Which of these 11 crystals of space group P-3m1 reaches a Debye temperature of 220.24 K (within 20.00 K)? We check one candidate after another with PET-OMat-S calculations in UPET.

For each candidate, the volume per atom is already known from earlier calculations:

```
candidate   volume per atom (Å³)
BaSr2Fe3O9                 12.29
Ti2Nb4C3                   13.97
CaLi2Ag3                   20.16
Al2InN3                     9.93
Sc2TiRu3                   15.82
Nb4BP2N                    13.97
CoCu2                      11.46
SnPb2S3                    26.34
YAlN2                      11.56
ZrTaC2                     12.08
MgZn2Se2S                  19.01
```

The choice is guided by a trend seen in earlier results for crystals of space group P-3m1: the ones with a larger volume per atom mostly have a lower Debye temperature. Our first calculation is for Al2InN3. The result is 721.67 K. To bring the value down, we choose a crystal with a larger volume per atom, namely CaLi2Ag3 (20.16 Å³). The result is 212.16 K. This crystal meets the target of 220.24 K within the tolerance, and the search ends.